Search for a target band gap among crystals that contain lutetium

The aim is to find which of 9 crystals that contain lutetium has a band gap of 4.705 eV, within 0.200 eV. The band gap is calculated for one candidate at a time with LDA in VASP. Earlier calculations give the following values of mean nearest-neighbour distance for the candidates.

<table>
<tr><th>candidate</th><th>structure</th><th>mean nearest-neighbour distance (Å)</th></tr>
<tr><td>LuSe</td><td>NiAs type</td><td>2.7791</td></tr>
<tr><td>LaLuO3</td><td>P3m1</td><td>2.2383</td></tr>
<tr><td>LaLuAl2O6</td><td>R32</td><td>1.9558</td></tr>
<tr><td>La3LuO6</td><td>Cm</td><td>2.2792</td></tr>
<tr><td>LuYN2</td><td>P4/mmm</td><td>2.3721</td></tr>
<tr><td>Lu2Au2GeSn</td><td>P3m1</td><td>2.7413</td></tr>
<tr><td>Lu2GaInO6</td><td>P-6m2</td><td>2.0329</td></tr>
<tr><td>LaLuAl2O6</td><td>I-42m</td><td>1.9723</td></tr>
<tr><td>LaLuScAlO6</td><td>R3</td><td>1.9887</td></tr>
</table>

Previous results for crystals that contain lutetium show mean nearest-neighbour distance and band gap varying in opposite directions in most cases, those with a larger mean nearest-neighbour distance having a smaller band gap. This was used to direct the search.

1. Starting with LaLuO3, the calculated value is 4.109 eV.
2. The value falls short of the target. The next candidate therefore has a smaller mean nearest-neighbour distance: Lu2GaInO6, at 2.0329 Å, which gives 2.070 eV.
3. The calculation for Lu2GaInO6 moved the result away from the target, in contradiction to the rule of thumb. The mean nearest-neighbour distance alone does not decide the outcome, and further candidates are calculated. To raise the result, a candidate with a smaller mean nearest-neighbour distance is selected: LaLuAl2O6 (R32) (1.9558 Å), giving 4.889 eV.

Its value lies within the tolerance, and it is thus the crystal sought.